How biaxial strain in the (0001) plane controls the elastic constant C11 of YScAlN3 (P3m1)

At what biaxial strain in the (0001) plane does the elastic constant C11 of YScAlN3 (P3m1) reach 418 GPa, within 4 GPa? Calculations with PBEsol in Quantum ESPRESSO 7.5 answer this. For this search, the available settings are -3, -2, -1 and 0 %. Values in between cannot be calculated.

First try: 0 %. This gives 372 GPa. Because the first run sat at the end of the range and came out too low, only one side can be searched. -2 % is tried next. It yields 418 GPa. Close enough. The target of 418 GPa is reached, and the search ends after two runs.